# A crystal with the target density among crystals that contain silicon

I looked for a crystal among 16 crystals that contain silicon whose density is 15.408 g/cm³, allowing 0.300 g/cm³ either way, using PBE in SIESTA 5.4.2 on one candidate at a time. Below are the candidates with their known mean atomic mass.

```json
[
  {"candidate": "GeSiC2", "structure": "P4/mmm", "mean atomic mass (u)": 31},
  {"candidate": "LaNi2Si2", "structure": "I4/mmm", "mean atomic mass (u)": 62},
  {"candidate": "Li2Si2O5", "structure": "Ccc2", "mean atomic mass (u)": 17},
  {"candidate": "MgSiN2", "structure": "Pna2_1", "mean atomic mass (u)": 20},
  {"candidate": "NiPd5SiGe2", "structure": "Pm", "mean atomic mass (u)": 85},
  {"candidate": "LaZn3Si2", "structure": "P6/mmm", "mean atomic mass (u)": 65},
  {"candidate": "Mg6SiO8", "structure": "P6_3mc", "mean atomic mass (u)": 20},
  {"candidate": "NiPdSi2", "structure": "Pmm2", "mean atomic mass (u)": 55},
  {"candidate": "TiFePdSi2", "structure": "I-4m2", "mean atomic mass (u)": 53},
  {"candidate": "Cu2HgSiTe4", "structure": "I-42m", "mean atomic mass (u)": 108},
  {"candidate": "Hf4SiC", "structure": "Imma", "mean atomic mass (u)": 126},
  {"candidate": "Ti7NiSi8", "structure": "Pm", "mean atomic mass (u)": 39},
  {"candidate": "MgSiN2", "structure": "I-42d", "mean atomic mass (u)": 20},
  {"candidate": "AlW6Si", "structure": "Pm-3", "mean atomic mass (u)": 145},
  {"candidate": "TaSi3C4", "structure": "P3m1", "mean atomic mass (u)": 39},
  {"candidate": "MgCdCu4Si2Se8", "structure": "Pm", "mean atomic mass (u)": 67}
]
```

The choice is guided by earlier results for crystals that contain silicon, where a higher mean atomic mass has mostly come with a higher density.

My first calculation is for Cu2HgSiTe4. The result is 6.043 g/cm³.

Too low, so I move to a higher mean atomic mass and pick AlW6Si (145 u). The result is 15.555 g/cm³.

That matches the target of 15.408 g/cm³, so the search ends here after two runs.